Tuning the minimum direct gap of Bi2Te3 (single layer) by biaxial strain in its plane

For Bi2Te3 (single layer) we search for the biaxial strain in its plane that gives a minimum direct gap of 1.827 eV within 0.009 eV. Each run is an HSE06@PBE calculation in GPAW. We did not relax the structures again here. They come from an earlier relaxation with PBE. The setup allows runs at -1, 0, +1 and +2 % and at nothing in between.

We start at 0 % and get 1.771 eV. We are below the target and do not yet know which way to move. So the next run is at +2 %, which gives 1.654 eV. The linear estimate from the two latest results is about −1.0 %. At −1 %, the nearest available setting, the result is 1.830 eV. That meets the target of 1.827 eV within the tolerance, so no further runs are needed.